## Screening crystals that contain aluminium for a target effective hole mass

We look for a crystal with an effective hole mass of 3.113 mₑ, within 0.080 mₑ, among 11 crystals that contain aluminium. Each candidate is calculated separately with PBE+D3, using SIESTA. Structural relaxation was carried out in advance with PBE, and the values were calculated for those structures.

For each candidate, the minimum direct gap has been computed before. The following table lists these values.

| candidate | structure | minimum direct gap (eV) |
|---|---|---|
| AlGaInAs3 | Cm | 0.439 |
| Al4AsP3 | Cm | 1.749 |
| AlGa4P5 | I-4 | 2.087 |
| Al3InO6 | R3 | 3.594 |
| Al3As2P | P3m1 | 2.163 |
| LuAl2GaO6 | R3 | 3.750 |
| Al5Sb2As3 | C2 | 1.569 |
| AlGaIn2O6 | R3 | 1.929 |
| Al5As4P | R3m | 2.001 |
| AlGaIn2S6 | Cm | 1.331 |
| LuAl3O6 | R3 | 4.966 |

In earlier results for crystals that contain aluminium, candidates with a larger minimum direct gap have mostly had a larger effective hole mass. This is used here to narrow the choice.

Starting with AlGaInAs3, we obtain 0.082 mₑ. To raise the value toward the target, we move to a larger minimum direct gap with LuAl2GaO6, whose minimum direct gap is 3.750 eV. Its result is 3.073 mₑ. That value is close enough to the target of 3.113 mₑ, so this crystal is the one sought.